The aim here is a band gap of 1.706 eV for Ge2Se3S (C2), to within 0.005 eV, by adjusting the biaxial strain in the (100) plane. Each trial is a calculation with PBE in VASP 6.6.1. Only the following settings can be computed: -1, 0, +1 and +2 %.

The first run, at 0 %, gives 1.740 eV. The value is above the target, but from one run we cannot yet tell which way the setting should change. A second run at +2 % gives 1.802 eV. Following a straight line through the latest two runs leads to roughly -1.1 %. At -1 %, the closest setting, the value is 1.705 eV. With this, the target of 1.706 eV is met within the tolerance, and no further runs are needed.

The following table gathers the runs from the account above, from first to last.

| strain (%) | band gap (eV) |
|---|---|
| 0 | 1.740 |
| 2 | 1.802 |
| -1 | 1.705 |